We search for the biaxial strain in the (0001) plane at which the in-plane stress of BiFeO3 (R3c) reaches -4.844 GPa within 0.500 GPa, computing each run with PBEsol in VASP. The setup permits runs at -1.5, -0.75, +0.75 and +1.5 %. No intermediate or further settings enter the calculation.

Starting at -0.75 %, we find -2.367 GPa. The current value is too high. Since more stretching needs more tensile stress, the search moves to -1.5 %, which gives -4.803 GPa. That meets the tolerance, so no further run is needed.